# Finding the strain along [1-100] under uniaxial stress that gives ZnCdTeSe (P3m1) a chosen volume per atom

At which strain along [1-100] under uniaxial stress does the volume per atom of ZnCdTeSe (P3m1) reach 29.16 Å³, within 0.03 Å³? Calculations with PBE in VASP 6.6.1 answer this. Calculations are available only at -4.5, -3, -1.5 and 0 %.

The first run, at 0 %, gives 29.67 Å³. The result so far was too high. Since stretching a crystal usually gives it more volume, the next run used -1.5 %. It gave 29.49 Å³.

A linear estimate from the last two runs puts the target near -4.2 %. The closest setting is -4.5 %, which gives 29.14 Å³. This is close enough to the target. The search took three runs in all.